The question is at which pressure the density of Cu2ZnSnS4 (I-4) reaches 4.60 g/cm³, within 0.05 g/cm³. I answered it with PBE calculations in the unnamed code. Runs are restricted to the following settings: 0, 2.1, 4.5, 15 and 22.5 GPa.

The first run, at 0 GPa, gives 4.46 g/cm³.

So far the value is too low. The next setting follows from the fact that pressure raises the density, which points to 2.1 GPa. Its result is 4.59 g/cm³. That meets the target within the tolerance, and the search ends there.